The density of YbSe (rock salt) should come to 7.857 g/cm³, within 0.020 g/cm³. The question is which biaxial strain in the (001) plane achieves this, and PBE calculations in ABINIT settle it. Runs were possible at a fixed set of values, namely 0, +1, +2 and +3 %.

We start at 0 %. The result is 8.304 g/cm³. So far the value is too high. Physics tells us that stretching a crystal usually lowers its density. That points the search toward +2 %. The run there gives 7.997 g/cm³. A straight line through the last two runs reaches the target at about +2.9 %. The nearest available setting is +3 %, which gives 7.857 g/cm³. That counts as a match for 7.857 g/cm³. The search stops after three runs.